Crystals that contain tungsten screened by density of states near the Fermi level

Calculations with r2SCAN in the unnamed plane-wave code were made for one candidate after another, to find among 11 crystals that contain tungsten one with a density of states near the Fermi level of 0.40 states/eV per atom within 0.02 states/eV per atom. The following table gives the volume per atom of the candidates, as found in earlier calculations.

```
candidate	structure	volume per atom (Å³)
WAs2	P6_222	16.196
AgIr2W	P4/mmm	15.389
VWC2	P-4m2	12.089
TaWC2	P4/mmm	10.732
Nb2W	I4/mmm	17.213
W2N	P-31m	12.256
Ta2WMoP4	Pmm2	15.105
Ti3Al2WC2	P3m1	13.553
W5Mo3	R32	16.045
WMoN2	P6_3/mmc	10.034
NbW	Cmmm	16.763
```

Since earlier results for crystals that contain tungsten had mostly paired a larger volume per atom with a higher density of states near the Fermi level, this relation was used to pick the next candidate.

First, Nb2W was calculated, giving 0.95 states/eV per atom. A result that high called for a smaller volume per atom. The next candidate, WMoN2, with a volume per atom of 10.034 Å³, gave 0.33 states/eV per atom. From the last two results, a straight line gave a volume per atom of roughly 10.845 Å³ for the target. TaWC2, with 10.732 Å³, was nearest among those left and gave 0.39 states/eV per atom. This crystal met the tolerance, and the search stopped after three runs.